This search varies the biaxial strain in the (110) plane for Ba2TiSnO6 (P4/mmm). The target is a volume per atom of 13.930 Å³, give or take 0.030 Å³. The calculations use PBE in VASP 6.6.1. The runs are limited to -3, -2, -1 and 0 %.

A run at -3 % comes first. It gives 13.327 Å³. So far the result is too low. Since stretching a crystal usually gives it more volume, the next run uses -2 %. The result is 13.518 Å³. The last two runs, joined by a straight line, hit the target near +0.2 %. The closest available setting is 0 %, which gives 13.909 Å³. The tolerance is met, so the search ends. It took three runs in total.